We require a crystal, from 10 crystals of space group P6_3/mmc, whose maximum zone-centre phonon frequency without LO shift is 336.5 cm⁻¹ (tolerance 20.0 cm⁻¹). Each candidate is calculated in turn with UPET 0.3.1 at the PET-MAD-S 1.6 level.

Values of bulk modulus from earlier calculations are available for all candidates and are given here.

| candidate | bulk modulus (GPa) |
|---|---|
| NaIn2 | 32.23 |
| Ti4SiC3 | 190.52 |
| NaAgAs | 54.98 |
| AlInO3 | 203.19 |
| Zr4SiC3 | 171.03 |
| Zr2RuC | 174.77 |
| Zr2RuB | 139.08 |
| AlW2N | 258.77 |
| Hf4SiC3 | 183.63 |
| HfNbN2 | 249.79 |

Past results for crystals of space group P6_3/mmc suggest that a higher bulk modulus mostly means a higher maximum zone-centre phonon frequency without LO shift, and this is used to guide the search. We began with Ti4SiC3, which gives 668.0 cm⁻¹. Being too high, this points towards a lower bulk modulus. The candidate NaAgAs, with a bulk modulus of 54.98 GPa, gives 233.8 cm⁻¹. Next comes Zr2RuB, chosen for its higher bulk modulus of 139.08 GPa because the last result was too low, and it yields 562.2 cm⁻¹. Outcome: no match found. The guiding rule, taken together with the results so far, places the bulk modulus of the required crystal between 54.98 GPa and 139.08 GPa. No untried candidate lies in that interval. Closest result recorded: NaAgAs, with 233.8 cm⁻¹.